Using WC in FLEUR MaX-R8.1, we look for the biaxial strain in the (11-20) plane at which the minimum direct gap of GeTe (R3m) comes to 0.63 eV, with a tolerance of 0.01 eV. The crystal structures come from an earlier relaxation with PBEsol. The calculations are possible at -0.8, 0, +0.8 and +1.6 % and at no other setting.

We start at +0.8 % and obtain 0.59 eV. The value lies below the target. Since a single run does not tell us the direction, we try 0 % next and obtain 0.55 eV. A linear estimate from the last two points puts the target at about +1.60 %. The closest setting available is +1.6 %, and it yields 0.63 eV. Since the value is within the tolerance, the search ends.

Here are all the runs described above, listed from first to last:

| strain (%) | minimum direct gap (eV) |
|---|---|
| 0.8 | 0.59 |
| 0 | 0.55 |
| 1.6 | 0.63 |